Calculations with r2SCAN+rVV10 in the unnamed plane-wave code were used to find the biaxial strain in the (100) plane that brings the band gap of Ba2HfTiO6 (P4/mmm) to 2.13 eV within 0.01 eV. The computed settings are restricted to 0, +0.75, +1.5 and +2.25 %.

The first run, at 0 %, gives 2.24 eV. A value that is too high at the very end of the range leaves only the settings on one side to be tried, and the search accordingly moved to +0.75 %, where the result was 2.20 eV. From a straight line through the previous two runs, the target is expected at about +2.06 %. The next run was therefore made at +2.25 % and gives 2.13 eV. The deviation from the target of 2.13 eV is within the tolerance, and the search ends after three runs.